Which of 13 crystals that contain palladium has a Debye temperature of 338.9 K, within 5.0 K? We calculate the Debye temperature one candidate at a time with LDA in SIESTA.

The table lists the volume per atom for every candidate, taken from previous calculations.

```json
[
  {"candidate": "Ag3Pd (P-6m2)", "volume per atom (Å³)": 15.566},
  {"candidate": "PdPt3 (Cu3Au type)", "volume per atom (Å³)": 14.575},
  {"candidate": "Ga2Pd (antifluorite)", "volume per atom (Å³)": 16.749},
  {"candidate": "Mg2Pd (antifluorite)", "volume per atom (Å³)": 19.756},
  {"candidate": "ZnPd (P4/mmm)", "volume per atom (Å³)": 13.170},
  {"candidate": "NiPd3 (Cu3Au type)", "volume per atom (Å³)": 13.234},
  {"candidate": "YPdBi (half-Heusler)", "volume per atom (Å³)": 23.750},
  {"candidate": "CaPd (CsCl type)", "volume per atom (Å³)": 19.743},
  {"candidate": "Pd2NCl (P-4m2)", "volume per atom (Å³)": 14.520},
  {"candidate": "AuPd (P4/mmm)", "volume per atom (Å³)": 15.266},
  {"candidate": "In2Pd (antifluorite)", "volume per atom (Å³)": 20.934},
  {"candidate": "GaPd (CsCl type)", "volume per atom (Å³)": 14.063},
  {"candidate": "Zn3Pd (P-6m2)", "volume per atom (Å³)": 13.364}
]
```

For crystals that contain palladium, a lower Debye temperature has mostly been found together with a larger volume per atom, and the selection relies on this.

First, YPdBi is calculated, yielding 250.1 K. The result falls short of the target. We turn to Ga2Pd, whose volume per atom is smaller at 16.749 Å³, and obtain 200.7 K. Against expectation, the value for Ga2Pd moved away from the target, showing that volume per atom is not all that counts. Since the value lies below the target, we choose ZnPd, a crystal with a smaller volume per atom (13.170 Å³). It returns 337.0 K. The search concludes with this crystal, which matches the target.